**RbCu4Te3 (P4/mmm): matching a target volume per atom by varying the biaxial strain in the (001) plane**

We searched for the biaxial strain in the (001) plane that gave RbCu4Te3 (P4/mmm) a volume per atom of 23.319 Å³, within 0.020 Å³. The calculations used PBEsol in SIESTA. We could run the calculations at 0, +1.5, +3 and +4.5 % and at no other settings.

We started at +3 %. The result was 23.470 Å³. The current value was too high. The next step followed from the fact that stretching a crystal usually gives it more volume. We chose 0 %. It gave 23.187 Å³. We drew a straight line through the last two results. It hit the target near +1.4 %. We ran the closest setting, +1.5 %, and got 23.306 Å³. That fell within the tolerance. No further run was needed.